The aim is to find the strain along [1-100] under uniaxial stress at which NaCoO2 (R-3m) has a volume per atom of 9.172 Å³, to within 0.005 Å³. The runs use PET-OMAD-S+D3(BJ) in UPET. The available settings are 0, +0.8, +1.6 and +2.4 %, and no others.

At +1.6 %, the result is 9.133 Å³. We are too low at the moment. Since stretching a crystal usually gives it more volume, +2.4 % is the sensible next step. It comes out at 9.174 Å³.

Close enough to the target of 9.172 Å³. The search ends after two runs. An interpolation between the runs suggests that 9.172 Å³ is hit exactly at about +2.361 %.